Finding the strain along [010] under uniaxial stress that gives TiW3 (C2/m) a wanted uniaxial stress

The question here concerns TiW3 (C2/m): what strain along [010] under uniaxial stress brings its uniaxial stress to 4.866 GPa, give or take 0.500 GPa? Calculations with r2SCAN, carried out in VASP, provide the answer. The calculations, however, can only be carried out at -2, -1, +1 and +2 %, and at no other settings.

Starting at -1 %, we obtain -2.613 GPa.

The result up to this point is too low. It is known that more stretching needs more tensile stress, so the setting has to be shifted accordingly, and with +2 % the calculation gives 4.728 GPa. With this result inside the tolerance, the search stops, having taken two runs in total.